This section records a search among 8 crystals with the half-Heusler structure that contain antimony for one with a minimum direct gap of 1.429 eV, with a tolerance of 0.040 eV. Candidates are calculated one after another with HSE06 using VASP 6.6.1. All crystal structures were relaxed beforehand with r2SCAN. Known values of mean atomic mass for the candidates are as follows.

```
candidate  mean atomic mass (u)
YPdSb                     105.7
TaRuSb                    134.6
TaFeSb                    119.5
HfRhSb                    134.4
ScNiSb                     75.1
LiZnSb                     64.7
NaSrSb                     77.5
ScPdSb                     91.0
```

In earlier results for crystals with the half-Heusler structure that contain antimony, a larger minimum direct gap was mostly found where the mean atomic mass was higher. This relation, limited to crystals with the half-Heusler structure that contain antimony, is used to select candidates. First, HfRhSb is calculated, giving a minimum direct gap of 2.205 eV. The value is too high. A crystal with a lower mean atomic mass is taken next, ScPdSb (91.0 u), and gives 1.444 eV. Being within the tolerance, this crystal satisfies the search, and no further candidates are examined.